Calculations with PBEsol in VASP were used to locate the pressure at which the mean nearest-neighbour distance of VCo2Ge (Heusler) came to 2.450 Å, within 0.002 Å. Only the settings 0, 4, 8 and 12 GPa were available for the calculations.

The first run, at 0 GPa, gave 2.464 Å.

It is known that pressure usually brings the atoms closer together. As the current value was too high, 4 GPa was tried next and yielded 2.450 Å.

This value fell within the tolerance, so the search was concluded after two runs.